We want the formation energy of BiSbTe3 (single layer) to come to -0.26 eV/atom, within 0.01 eV/atom, and ask which share of Te replaced by Se achieves this. The answer comes from PBE calculations in VASP. Only the settings 0, 16.7, 66.7, 83.3 and 100 % are open to calculation, and no values in between can be tried.

Our first calculation is made at 16.7 %. It gives -0.19 eV/atom.
Too high, then. One point says nothing about direction, so we add a run at 66.7 % and obtain -0.25 eV/atom.
That is close enough to the target of -0.26 eV/atom, so we stop.